Screening crystals that contain lithium for a specified formation energy

The question was which of 12 crystals that contain lithium has a formation energy of -0.25 eV/atom, within 0.06 eV/atom. The formation energy was calculated with PBE in VASP 6.6.1, for one candidate at a time. The table below gives the mean nearest-neighbour distance for each candidate, as obtained in earlier calculations.

| candidate | mean nearest-neighbour distance (Å) |
|---|---|
| LiAgBrCl (P4/mmm) | 2.797 |
| LiCuPO4 (R-3) | 1.666 |
| LiMn2N2F2 (Cm) | 1.882 |
| Li8Ge2SO7 (Pm) | 1.886 |
| CsLiSO4 (P6_3) | 1.802 |
| LiMg2Sc3In2 (P-4m2) | 3.029 |
| Li5TaSe5 (C2/m) | 2.570 |
| LiAlSe2 (R3m) | 2.380 |
| LiSbO2 (R-3m) | 2.339 |
| CaLiAlAs2 (Pmmm) | 2.678 |
| Li5PCl2 (P2/m) | 2.448 |
| Li4MgHg3 (Im-3m) | 2.883 |

For crystals that contain lithium, a larger mean nearest-neighbour distance has been found in earlier results to go mostly with a higher formation energy. The choice was guided by this.

The first candidate taken was LiAlSe2, and its formation energy came out as -0.97 eV/atom. To bring the result up, Li4MgHg3 was taken next, as its mean nearest-neighbour distance of 2.883 Å is larger. It gave -0.32 eV/atom. From a straight line through the last two results, a mean nearest-neighbour distance of about 2.937 Å would be needed. LiMg2Sc3In2, with 3.029 Å, is the closest of those left and gave -0.28 eV/atom. The tolerance is met, so this is the crystal that was being looked for.